Which of 12 crystals of space group R3m has an elastic constant C33 of 66 GPa, within 10 GPa? We calculate the elastic constant C33 one candidate at a time with SevenNet-l3i5 in SevenNet 0.13.0.

Below, each candidate is listed with its volume per atom from earlier calculations.

```
candidate	volume per atom (Å³)
Tl3BiSe3	32.9
ZnHgTeSe	30.0
TaWC	13.5
GaInFeO4	12.4
V2CoNiSi8	13.8
Lu3GaInN5	12.6
CaZrAu2Sn2	24.6
BeGeAs2	20.4
ScAl2Ga2N5	11.9
Y2Sc2InN5	13.1
TiMoCN	10.2
GaInSbP	28.2
```

Among crystals of space group R3m, a larger volume per atom has mostly gone with a lower elastic constant C33 in earlier results, and the search uses this as a guide. We start with TiMoCN, which gives 545 GPa. Above target, so we choose a larger volume per atom. Tl3BiSe3 (32.9 Å³) gives 12 GPa. The linear estimate from the last two results is a volume per atom of about 30.6 Å³. ZnHgTeSe, with 30.0 Å³, is nearest among those left and gives 72 GPa. That matches the target of 66 GPa, and the search among crystals stops here.